**Search of crystals that contain nitrogen for a given density**

The 9 crystals that contain nitrogen are searched for a density of 6.3 g/cm³, within 0.1 g/cm³, by calculating one candidate at a time with PBEsol in VASP.

Already known for all candidates is the mean atomic mass:

```
candidate,mean atomic mass (u)
Ga3In3Sb2N4 (P3m1),71
V3CN2 (Amm2),32
Ga5BP3N3 (Cm),41
Zr3Hf2TiN4 (Cm),73
YSc3Al3In2N9 (P31m),37
ScAl2SiNO (R-3m),26
Os2N3F3 (C2),60
In5AsP2N2 (I-4m2),74
Ga3InSb2N6 (P31m),54
```

Among crystals that contain nitrogen, those with a higher mean atomic mass have mostly had a higher density in earlier results, and the choice of candidates follows this.

1. Starting with YSc3Al3In2N9 gives 5.6 g/cm³.
2. Too low. Next is Ga5BP3N3, whose mean atomic mass is higher at 41 u, giving 4.8 g/cm³.
3. The result for Ga5BP3N3 moved away from the target, against the rule of thumb, so mean atomic mass is not all that counts. The search goes on. Since the value is too low, the search moves to a higher mean atomic mass: Os2N3F3 (60 u), giving 8.2 g/cm³.
4. A straight line through the last two results puts the target at a mean atomic mass of about 49 u. Of those left, Ga3InSb2N6 comes nearest (54 u) and gives 6.3 g/cm³.

The value falls inside the tolerance, so the search stops with this crystal.